## Target bulk modulus in crystals of four elements

This search looks for a bulk modulus of 147.1 GPa, within 9.0 GPa, among 12 crystals of four elements. Each candidate is calculated in turn, using PET-MAD-S 1.6 in UPET.

The following table gives the known mean nearest-neighbour distance of the candidates. All values are from earlier calculations.

\begin{tabular}{lrr}
\hline
candidate & structure & mean nearest-neighbour distance (Å) \\
\hline
SrAgBiSe3 & P2\_1/m & 2.863 \\
Al3In2Sb2P3 & Cm & 2.478 \\
KSc2AgS4 & P2/m & 2.670 \\
TaNb3Sb2As2 & Cm & 2.661 \\
ScAlIn2N4 & Pm & 2.008 \\
TiNbCN & C2/m & 2.164 \\
LiAlPtSn & F-43m & 2.754 \\
InCuSeS & R3m & 2.414 \\
AuPdSn6Bi2 & P2 & 2.848 \\
CsKPt4Se6 & R3m & 2.633 \\
W2Mo2BP & P2\_1 & 2.259 \\
ZnGeSbP & Pmm2 & 2.440 \\
\hline
\end{tabular}

Earlier results for crystals of four elements show that those with a larger mean nearest-neighbour distance mostly have a lower bulk modulus. This guides the choice. We start with KSc2AgS4. It gives 56.6 GPa. This is too low. So a crystal with a smaller mean nearest-neighbour distance is next: InCuSeS, with 2.414 Å. It gives 56.1 GPa. The result for InCuSeS moved away from the target, against the rule of thumb. So mean nearest-neighbour distance is not all that counts. The search goes on. Since the value falls short, I move to a smaller mean nearest-neighbour distance and choose ScAlIn2N4 (2.008 Å). The result is 152.1 GPa. This crystal meets the target of 147.1 GPa. The search ends here.